**Biaxial strain in the (0001) plane and the density of Hf2NbMoN4 (P3m1)**

The aim was to find the biaxial strain in the (0001) plane that brings the density of Hf2NbMoN4 (P3m1) to 11.210 g/cm³, within 0.020 g/cm³. I calculated it with PET-OMat-S in UPET. Only the settings -1.6, -0.8, 0, +0.8 and +1.6 % are open to calculation here.

The first run, at +0.8 %, gives 10.866 g/cm³. So far the value is too low. Since stretching a crystal usually lowers its density, I moved to −0.8 %, which gives 11.091 g/cm³. Taking the last two runs and joining them by a straight line gives about −1.65 % for the target. Running −1.6 %, the closest available, gives 11.202 g/cm³. That result lies close enough to the target of 11.210 g/cm³, and the search stops after three runs.